**Finding a crystal with a chosen shear modulus among crystals of space group Pm**

Which of 10 crystals of space group Pm has a shear modulus of 148.4 GPa, within 5.0 GPa? To find out, I calculated the shear modulus with PET-OMat-S in UPET for one candidate after another.

Here are the candidates with their mean nearest-neighbour distance, as found in earlier calculations:

| candidate | mean nearest-neighbour distance (Å) |
|---|---|
| ZrPt4MoSi6 | 2.47 |
| NiPd2PtSi2Ge2 | 2.44 |
| NiIr3Si2Ge2 | 2.41 |
| Co2PtIrSi4 | 2.32 |
| Nb3VB4 | 2.11 |
| Ni2Pt6Si3Ge | 2.40 |
| ZrHf3Nb2C3N3 | 2.24 |
| Co2PdIrGe4 | 2.42 |
| AlGaSbAs | 2.54 |
| Fe2Sb2PS | 2.35 |

In my earlier results for crystals of space group Pm, those with a larger mean nearest-neighbour distance mostly have a lower shear modulus. I used this to guide the choice, but only within crystals of space group Pm. The first candidate was NiPd2PtSi2Ge2. Its shear modulus came out as 51.8 GPa. Too low. I picked ZrHf3Nb2C3N3 next, with a smaller mean nearest-neighbour distance of 2.24 Å, and obtained 150.4 GPa. This crystal is the one I was looking for, so the search ends here.